# Target density for InAlN2 (R-3m): search over strain along [0001] under uniaxial stress

The aim is to find the strain along [0001] under uniaxial stress at which the density of InAlN2 (R-3m) reaches 6.713 g/cm³, within 0.005 g/cm³. This is determined by calculations with SCAN in VASP. Calculations are available only at the following settings: 0, +0.75, +1.5 and +2.25 %.

Starting at +2.25 %, the calculation returns 6.681 g/cm³.

It is known that stretching a crystal usually lowers its density. As the value was too low, the search moved to +1.5 %, and the result was 6.716 g/cm³.

The deviation from the target is within the tolerance. The search therefore ends.

An interpolation between runs places exactly 6.713 g/cm³ at about +1.564 %.